Films that contain scandium: selection by density of states near the Fermi level

The task is to find which of 12 films that contain scandium has a density of states near the Fermi level of 0.771 states/eV per atom, within 0.030 states/eV per atom. Single-candidate runs with PBEsol in VASP 6.6.1 are used. For each candidate, the mean nearest-neighbour distance from earlier calculations is as follows.

| candidate | crystal structure | film | mean nearest-neighbour distance (Å) |
|---|---|---|---|
| Sc5Al6In9(111) | – | 13 Å, Al at the surface | 3.05 |
| Sc2Zr3(0001) | – | 13 Å, Sc at the surface | 3.09 |
| MgSc6Al3Ag2(110) | – | 7 Å, Ag at the surface | 2.88 |
| Sc2InNiCu(100) | – | 7 Å, Cu at the surface | 2.55 |
| ScNbC2(11-20) | R-3m | 9.5 Å | 2.12 |
| MgSc2Ga2(100) | P4/mbm | 3.6 Å | 2.77 |
| Sc2CO(10-10) | R-3m | 5.6 Å | 2.08 |
| ScAlCdAg(110) | F-43m | 7.0 Å | 2.82 |
| ScCu2IN2(11-20) | P-6m2 | 4.8 Å | 2.04 |
| ScAg(110) | – | 7 Å, Sc at the surface | 2.86 |
| LaScGe(100) | I4/mmm | 8.6 Å | 2.90 |
| ScZn(110) | CsCl type | 14.0 Å | 2.84 |

Trend for films that contain scandium from earlier results: larger mean nearest-neighbour distance, mostly higher density of states near the Fermi level. The search follows this trend.

1. First, LaScGe(100) is calculated, giving 1.511 states/eV per atom.
2. Since the result exceeds the target, the search turns to ScNbC2(11-20), whose mean nearest-neighbour distance is smaller, at 2.12 Å. Its result is 0.296 states/eV per atom.
3. Since the result falls short of the target, the search turns to Sc2InNiCu(100), whose mean nearest-neighbour distance is larger, at 2.55 Å. Its result is 0.765 states/eV per atom.

This is within the tolerance of the target, so this crystal is the one sought.